Selecting one of the point defects in crystals that contain nitrogen by substitution energy

Among 10 point defects in crystals that contain nitrogen, I searched for one with a substitution energy within 0.10 eV of 3.43 eV, calculating the candidates one at a time with SevenNet-0 in SevenNet.

Earlier calculations give the change in volume per atom of all candidates, as listed below.

```
candidate  crystal structure                                                              defect  change in volume (%)
V2CN                  P4/mmm                                           W-doped, cell of 32 atoms                   2.2
Th2SeN2               I4/mmm                                          As-doped, cell of 25 atoms                   0.2
ZrHf3C3N                 R3m                                          Cl-doped, cell of 32 atoms                   2.0
YScInN3                 I4mm                                           C-doped, cell of 30 atoms                   0.2
Al2GaInN4              P-42m                                          Zn-doped, cell of 32 atoms                   0.6
Nb2CN                  P-3m1  Ta-doped, +2% biaxial strain in the (0001) plane, cell of 36 atoms                   0.0
YGaN2                  P-4m2                                          Sc-doped, cell of 32 atoms                  -1.7
Zr2Ti2CN3               R-3m                                           H-doped, cell of 32 atoms                   0.0
ScGaInN3                P3m1                                          Hg-doped, cell of 24 atoms                   3.6
TiN                rock salt                                           O-doped, cell of 32 atoms                  -0.3
```

For point defects in crystals that contain nitrogen, earlier results indicate that a larger change in volume per atom mostly goes with a higher substitution energy, and I chose the candidates with this in mind.

A first run for C-doped YScInN3 gives 1.73 eV. Too low, so I looked for a larger change in volume per atom and took Cl-doped ZrHf3C3N (2.0 %). The result is 0.69 eV. Here the result for Cl-doped ZrHf3C3N went against the rule of thumb, away from the target. Since the change in volume per atom does not settle it, the search continues. Since the result is too low, the next candidate has a larger change in volume per atom. I chose Hg-doped ScGaInN3 (3.6 %), which gives 3.47 eV. This crystal is the one I was looking for.